The question is which share of S replaced by Se brings the band gap of CdS (zinc blende) to 0.939 eV within 0.030 eV. I calculate this with MS2 in VASP 6.6.1. The crystal structures had been relaxed with PBEsol before these calculations. Runs were possible only at 0, 25, 50, 75 and 100 %, so the answer is limited to these settings.

The run at 75 % comes first and gives 1.048 eV. The value is too high. With only one run the direction is unknown, so I try 25 % next, which gives 1.310 eV. The last two runs, joined by a straight line, point to about 96 %. I take 100 % as the nearest setting and obtain 0.949 eV. This result is within the tolerance, which ends the search after three runs.